The question is at which share of K replaced by Cs the linear thermal expansion coefficient at 300 K of KLaS2 (R-3m) reaches 15.2 ×10⁻⁶/K, within 0.1 ×10⁻⁶/K. I answered it with PBEsol calculations in VASP. Any run would have to use one of 0, 33.3, 66.7 and 100 %.

At 100 %, the first result is 13.9 ×10⁻⁶/K. My first run sat at the very end of the available settings. Its value came out too low. So the search can only move in one direction. I ran 33.3 % next. The result is 15.2 ×10⁻⁶/K. That is close enough to the target of 15.2 ×10⁻⁶/K, and I stopped there.